This report tracks a search: we vary the pressure for AlNi3 (Fm-3m) until its lattice parameter a reaches 5.5324 Å within 0.0060 Å, calculating with EAM in LAMMPS. We restrict the search to 0, 3, 6 and 12 GPa, since the setup allows runs at these settings only.

We begin with a run at 12 GPa, which gives 5.4430 Å. The last run leaves the value too low. It is known that pressure usually shortens the lattice parameters. Accordingly, the next run takes 3 GPa, giving 5.5142 Å.

The last two runs define a straight line that meets the target at roughly 0.7 GPa. We take 0 GPa, the nearest available setting, and obtain 5.5425 Å. The results for the neighbouring settings 0 GPa and 3 GPa straddle 5.5324 Å, and neither is close enough. The search settles on 0 GPa, the closer of the two, with 5.5425 Å. A linear fit between them reaches the target at about 1.1 GPa.